# Looking through films that contain oxygen for a target electron affinity

To find, among 8 films that contain oxygen, the one with an electron affinity of 6.084 eV, within 0.080 eV, I calculated the candidates one by one using PBE+D3 in GPAW 26.7.0. The crystal structures themselves had been relaxed beforehand with PBEsol.

The following table gives the band gap of all the candidates, as found in earlier calculations.

```
candidate           crystal structure    film  band gap (eV)
CeO2(111)                    fluorite   6.2 Å          1.895
SiO2(0001)                     P3_221   5.5 Å          3.576
Sn3PbO8(100)                     Cmmm   6.8 Å          0.988
GaInO3(0001)                      R-3  18.8 Å          1.701
BeO(001)                     P4_2/mnm   4.0 Å          4.785
Mg2ZnCdO4(11-20)                 P3m1   6.6 Å          1.765
Cd2H2BrClO2(11-20)               P3m1   9.2 Å          2.698
AgIO4(100)                      I-42m  10.4 Å          0.549
```

The choice was guided by earlier results for films that contain oxygen, where those with a larger band gap mostly have a smaller electron affinity.

1. The first candidate was CeO2(111), with an electron affinity of 4.305 eV.
2. This was too low, which called for a smaller band gap. I chose AgIO4(100) at 0.549 eV, and the result was 6.034 eV.

That makes this crystal the one being looked for, and the search stops here.